# Screening crystals that contain cadmium by formation energy

Target: a formation energy of −0.631 eV/atom, within 0.030 eV/atom. Candidates: 10 crystals that contain cadmium. Each is calculated in turn with MACE-MPA-0+D3(BJ), using MACE 0.3.16.

Already known for every candidate is its mean atomic mass:

```
candidate,mean atomic mass (u)
MgZnCd2S4 (Cm),55
Zn5CdTe2S4 (Cm),69
Cd2P3I (C2/c),74
CdGeI4 (Pm),115
In2CdSe3S (P1),87
Mg2ZnCdO4 (Pm),36
Zn4CdHgS6 (Pm),64
CdO2 (Pa-3),48
Zn3CdSn2O6 (Pmm2),53
Be3Cd3Se5S (P3m1),66
```

For crystals that contain cadmium, a higher mean atomic mass has mostly gone with a higher formation energy in earlier results, and the choice follows this.

The search starts with In2CdSe3S, which gives −0.592 eV/atom. Too high, so next a crystal with a lower mean atomic mass: Cd2P3I, at 74 u. It gives −0.314 eV/atom. Cd2P3I moved the result away from the target, against the rule of thumb. So mean atomic mass is not all that counts. The search continues. To lower the result, the next crystal has a lower mean atomic mass: Zn4CdHgS6, 64 u, giving −0.710 eV/atom. A linear estimate puts the target at a mean atomic mass of about 66 u. Be3Cd3Se5S, at 66 u, is the nearest remaining candidate and gives −0.604 eV/atom. This matches the target of −0.631 eV/atom, so this crystal is the one sought. The search ends after four runs.